Target volume per atom of V3MoO8 (Cm) and the corresponding share of V replaced by Ta

Calculations with r2SCAN in the unnamed plane-wave code were used to find the share of V replaced by Ta at which V3MoO8 (Cm) attains a volume per atom of 11.814 Å³, within 0.070 Å³. The settings available for the runs are limited to 0, 33.3, 66.7 and 100 %.

Initially, a value of 13.176 Å³ was obtained at 100 %. With the first run placed at the end of the range and its value found to be too high, the settings on one side were excluded. The calculation at 66.7 % followed and gave 13.053 Å³. The last step went in the right direction but not far enough, so the next run was made further on, at 33.3 %. It gave 12.662 Å³. The direction proved correct but the step too small, and a further run at 0 % gave 11.847 Å³. This result is within the tolerance, so the search was concluded.